**Biaxial strain in the (0001) plane as a control on the maximum zone-centre phonon frequency without LO shift of ZnGeN2 (P3m1)**

The aim is to find the biaxial strain in the (0001) plane at which ZnGeN2 (P3m1) attains a maximum zone-centre phonon frequency without LO shift of 756 cm⁻¹, to within 1 cm⁻¹. Calculations with PET-OMat-S+D3(BJ) in UPET 0.3.1 provide the answer. Only the settings 0, +0.75, +1.5 and +2.25 % enter the calculations, so the answer must come from among them.

The search starts at +0.75 %, where the result is 746 cm⁻¹. The value lies below the target. One run alone does not reveal the direction, so we try +2.25 % next and obtain 732 cm⁻¹. The linear estimate from the last two runs points to about -0.32 %. We run the nearest available setting, 0 %, and obtain 755 cm⁻¹. The value now falls within the tolerance, which ends the search after three runs.